The task is to find a crystal with a mean nearest-neighbour distance of 2.284 Å, within 0.030 Å, among 12 crystals of space group P4/mmm. The mean nearest-neighbour distance of each candidate is computed separately with MACE-MPA-0 in MACE. The candidates and their known mean atomic masses:

```
candidate   mean atomic mass (u)
SrAgO2                     56.87
Sr2HfMnO6                  50.47
Ru2SnPb3O9                 72.43
Ba2GePbO6                  65.05
Ti2FeRu                    63.16
HfTiZnPd                   99.54
CsGeI2Br                  107.85
Ti2SiPb3O9                 59.29
LiInSe                     66.91
LuYTi2O6                   45.56
Ni4AgAuSn2                 97.13
TiRu2W                    108.46
```

In earlier results for crystals of space group P4/mmm, crystals with a higher mean atomic mass mostly have a larger mean nearest-neighbour distance. This rule, which applies to crystals of space group P4/mmm, directs the search.

For Ni4AgAuSn2, the first candidate, the calculation gives 2.676 Å.

The value exceeds the target, so the choice moves to a lower mean atomic mass. LiInSe (66.91 u) gives 2.705 Å.

Contrary to the expected trend, LiInSe lies further from the target. The mean atomic mass alone does not decide the outcome, and we proceed. Since the value is too high, the search moves to a lower mean atomic mass and takes LuYTi2O6 (45.56 u), which yields 2.092 Å.

Drawing a straight line through the last two points gives a target mean atomic mass of about 52.25 u. The candidate closest to this is Sr2HfMnO6, with 50.47 u. It yields 2.127 Å.

This is too low, so a crystal with a higher mean atomic mass is tried next: Ti2FeRu, whose mean atomic mass is 63.16 u. It gives 2.604 Å.

From the last two results, a linear estimate gives a mean atomic mass of roughly 54.65 u. Among the candidates left, SrAgO2 is nearest with 56.87 u. The result is 2.274 Å.

The target is met by SrAgO2, which gives 2.274 Å. This required six runs.